**Which of the crystals that contain oxygen has the wanted effective electron mass**

Question: which of 13 crystals that contain oxygen has an effective electron mass of 1.259 mₑ, within 0.040 mₑ? The effective electron mass is calculated with PBEsol in GPAW, one candidate at a time. All calculations use structures relaxed earlier with r2SCAN.

Known minimum direct gaps of the candidates, from earlier calculations:

```
candidate	structure	minimum direct gap (eV)
TiO2	P6_222	3.34
TeSO6	R-3	1.48
SiGeO4	P2_1/c	2.89
MgCdW2O8	P2	2.94
AlGaIn2O6	Cm	1.89
Zn2GeSn2O8	C2/m	1.23
ScTaPb2O6	Pmm2	2.65
CO2	P6_222	6.41
SrTiAl2O6	P4/mmm	0.88
TiSiO4	P-3m1	3.28
BaCaTi2O6	P4/mmm	2.07
SiCO4	P-6m2	6.01
SrCaSn2O6	Imm2	2.17
```

In earlier results for crystals that contain oxygen, minimum direct gaps and effective electron masses mostly rise together. A larger minimum direct gap thus suggests a larger effective electron mass. First candidate: TeSO6, with 0.496 mₑ. Too low, so next a crystal with a larger minimum direct gap: TiO2, at 3.34 eV. It gives 1.169 mₑ. The value falls short of the target, so the choice moves to a larger minimum direct gap. SiCO4 (6.01 eV) gives 0.884 mₑ. Here the rule of thumb fails: SiCO4 moved the result away from the target. Minimum direct gap is not the whole story. The search goes on. To raise the result, the next crystal has a larger minimum direct gap: CO2, 6.41 eV, giving 1.247 mₑ. The search is over: this is the crystal sought. Total: four runs.